**Young's modulus across crystals of space group Pm that contain nitrogen and the search for a target value**

Among 8 crystals of space group Pm that contain nitrogen, I looked for one with a Young's modulus of 267 GPa to within 6 GPa. The calculations were done with PBEsol in Quantum ESPRESSO, one candidate at a time.

We already have the mean nearest-neighbour distance of each candidate from earlier calculations. I have listed them here:

```
candidate	mean nearest-neighbour distance (Å)
Hf5GeN8	1.9975
ScZnAlSnN4	1.9822
ScGa2InN4	1.9893
B4PN3	1.6233
ScAl2GaN4	1.9190
ScAlB2N4	1.6520
YAlIn2N4	2.0380
Al4PN3	1.9483
```

The choice was guided by earlier results for crystals of space group Pm that contain nitrogen, where those with a larger mean nearest-neighbour distance mostly had a lower Young's modulus. Starting with YAlIn2N4, the result was 126 GPa. The value is too low, so the next choice was ScAl2GaN4, whose mean nearest-neighbour distance is smaller at 1.9190 Å. It came out at 211 GPa. Since the result is below the target, I moved to a smaller mean nearest-neighbour distance and took ScAlB2N4 (1.6520 Å), which gave 265 GPa. Since that is close enough to 267 GPa, this crystal is the one the search was meant to find, and the search ends after three runs.